## Progress report: searching crystals of three elements for a given maximum zone-centre phonon frequency without LO shift

The task is to find, among 11 crystals of three elements, a crystal whose maximum zone-centre phonon frequency without LO shift is 370.2 cm⁻¹ to within 20.0 cm⁻¹. Each candidate is calculated separately using SevenNet with SevenNet-0+D3(BJ).

Before choosing, I collected the mean nearest-neighbour distance of each candidate from earlier calculations, as shown in the following table.

\begin{tabular}{lrr}
\hline
candidate & structure & mean nearest-neighbour distance (Å) \\
\hline
Al3As2P & I-4m2 & 2.409 \\
Zn4TeSe3 & P3m1 & 2.476 \\
In6BSb7 & R3 & 2.617 \\
Ru4SiGe3 & R3 & 2.433 \\
Al2CO & P-6m2 & 1.985 \\
LiBiO2 & P-6m2 & 2.270 \\
SiCO4 & C222\_1 & 1.433 \\
TiSiO4 & I4\_1md & 1.793 \\
SnSiO4 & I4\_1md & 1.815 \\
LaLuO3 & R-3c & 2.213 \\
Zn2PbO4 & spinel & 2.115 \\
\hline
\end{tabular}

I used a trend from earlier results for crystals of three elements. Those with a larger mean nearest-neighbour distance mostly have a lower maximum zone-centre phonon frequency without LO shift.

I started with TiSiO4. Its maximum zone-centre phonon frequency without LO shift comes out as 892.7 cm⁻¹. The value is above the target. I therefore chose Zn4TeSe3, with its larger mean nearest-neighbour distance of 2.476 Å, and got 219.0 cm⁻¹. From a linear estimate over the last two runs, the mean nearest-neighbour distance should be about 2.323 Å. The closest remaining candidate is LiBiO2 at 2.270 Å, which gives 339.0 cm⁻¹. A straight line through the last two results puts the target at a mean nearest-neighbour distance of about 2.216 Å. Of the remaining candidates, LaLuO3 comes nearest (2.213 Å), and it gives 650.3 cm⁻¹. None of my four runs produced the crystal I was after. The results and the search rule place its mean nearest-neighbour distance between 2.213 Å and 2.270 Å, and no untried candidate on my list has a value there. The closest was LiBiO2, with 339.0 cm⁻¹.